I wanted to find the biaxial strain in the (0001) plane at which the minimum direct gap of CdCO3 (R-3c) reaches 5.40 eV, within 0.02 eV, using HSE06@PBE calculations in GPAW. I took the structures from an earlier relaxation at the PBEsol level. The available settings are limited to 0, +1.5, +3 and +4.5 %, and I have no runs at any other value.

Starting point: 0 %, result 5.49 eV.

I started at the end of the available range and got a value that was too high. That leaves only the settings on one side, and I continued with +1.5 %, which gave 5.41 eV. The result lies within the tolerance of the target, so no further runs are needed.